The search concerns 11 crystals that contain caesium. The aim is to find one with a formation energy of -2.2482 eV/atom ± 0.0400 eV/atom, calculating the candidates one at a time with SCAN in GPAW 26.7.0.

Earlier calculations provide the following volume per atom for the candidates.

```
candidate	volume per atom (Å³)
CsKPtF6 (F-43m)	17.5
Cs2HBr (P4/mmm)	34.5
CsScCl3 (cubic perovskite)	27.0
Cs2IBr (P4/mmm)	44.1
CsScBr2Cl (P4/mmm)	30.3
CsPbI3 (cubic perovskite)	50.5
CsKNiF6 (F-43m)	16.6
CsPbCl3 (cubic perovskite)	35.9
CsPbBr3 (cubic perovskite)	41.5
Cs2BrCl (P4/mmm)	37.4
CsKPdF6 (F-43m)	17.3
```

Previous results for crystals that contain caesium relate the two properties. Those with a larger volume per atom mostly have a higher formation energy, and this directs the choice.

Starting with CsPbI3, the result is -1.2599 eV/atom. To bring the value down, a candidate with a smaller volume per atom is taken: CsScCl3, at 27.0 Å³. The result is -2.2652 eV/atom. The target was -2.2482 eV/atom. This crystal meets it within the tolerance, so the search stops here.